This section asks what biaxial strain in the (010) plane brings the volume per atom of Ga2O3 (C2/m) to 10.55 Å³. A tolerance of 0.02 Å³ applies, and the calculations use PET-OMat-S in UPET. No settings other than -3, -2, -1 and 0 % can be run.

A first run at 0 % gives 11.00 Å³. The value so far is too high. It is known that stretching a crystal usually gives it more volume. The next run therefore uses -1 %, which gives 10.84 Å³. A straight line through the last two runs reaches the target at about -2.8 %. The nearest available setting is -3 %, which gives 10.55 Å³. This result is within the tolerance. No further run is needed.

All runs discussed so far are collected in the following table, in the order of their execution.

| strain (%) | volume per atom (Å³) |
|---|---|
| 0 | 11.00 |
| -1 | 10.84 |
| -3 | 10.55 |